# Finding the pressure that gives SiO2 (P3_221) a chosen minimum direct gap

The question is what pressure brings the minimum direct gap of SiO2 (P3_221) to 8.90 eV, give or take 0.02 eV. It is settled by PBE0+D4 calculations in the unnamed plane-wave code. The structures had been relaxed beforehand with PBEsol. No setting other than 0, 1.5, 3 and 6 GPa can be run.

Starting at 6 GPa, the value comes out at 9.03 eV. The first run used the setting at one end of the range, and its value was too high. Only settings on one side remain, so 3 GPa is next. It gives 8.90 eV. That meets the target of 8.90 eV within the tolerance, so no further runs are needed.